The task is set for Li5BrCl4 (I4/mmm). At which pressure does its lattice parameter a come to 3.38 Å, within 0.02 Å? Calculations with PBEsol in the unnamed code are used to answer this. The runs are limited to 0, 4, 8, 12 and 16 GPa.

The search is started at 16 GPa. The result is 3.33 Å. The present value is too low. The side to search is set by a known relation: pressure usually shortens the lattice parameters. Accordingly 8 GPa is used. It yields 3.44 Å. A straight line through the last two results points to about 12.4 GPa. The closest available setting, 12 GPa, gives 3.38 Å. This lies within the tolerance of the target. The search is finished after three runs.